The density of Ti3MoN2 (Imm2) is to be brought to 5.86 g/cm³, within 0.01 g/cm³, by adjusting the strain along [001] under uniaxial stress. Each setting is calculated with PET-OMat-S using UPET. Calculations are available only at the following settings: -1.5, 0, +1.5 and +3 %.

The first setting tried is 0 %, and the value there is 5.92 g/cm³. The next run uses +1.5 % and gives 5.86 g/cm³. This choice follows from the value so far being too high, since stretching a crystal usually lowers its density. As this falls within the tolerance, the search is complete.